## Worked example: choosing from crystals that contain germanium by effective hole mass

We are given 10 crystals that contain germanium and wish to find one whose effective hole mass lies within 0.030 mₑ of 0.407 mₑ. The effective hole mass is computed for a single candidate at a time, with LDA in VASP 6.6.1. All geometries were taken from earlier relaxations with rev-vdW-DF2. The table below gives the minimum direct gap of each candidate, taken from earlier calculations.

```
candidate	structure	minimum direct gap (eV)
ScGe2SbS5	P3m1	0.803
Ge2PBr	Pmn2_1	1.084
Ge2SbSe2I3	Cmcm	0.815
ScGe2SbTe5	P3m1	0.427
Ge2Bi3SbTe8	Pm	0.381
Ge2SeS	Pmn2_1	0.992
Ge4Te2SeS	P2_1/m	0.502
GeSnBi4Te8	C2/m	0.339
Sc2Ge2Te5	P-3m1	0.781
GeBiSbTe4	P2_1/m	0.316
```

Among crystals that contain germanium, a larger minimum direct gap has mostly gone with a larger effective hole mass in earlier results, and this guides which candidate to try.

1. Starting with Ge2SeS, the calculation gives 0.298 mₑ.
2. Since the value is too low, we choose Ge2PBr, with a larger minimum direct gap of 1.084 eV, and obtain 0.407 mₑ.

This crystal is therefore the one we wanted, found after two runs.